At which strain along [010] under uniaxial stress does the transverse strain of In2SbCl (Pmn2_1) reach 0.585 %, within 0.050 %? This is determined by calculations with PBEsol in the unnamed plane-wave code. Calculations can be carried out at -2, -1, +1 and +2 % and at no other settings.

The first run is made at -1 %. Result: 0.269 %.

Result so far: too low. It is known that a crystal that is stretched in one direction usually shrinks across it. Accordingly, -2 % was run next and gave 0.552 %.

The value is within the tolerance, and the search was stopped here, after two runs.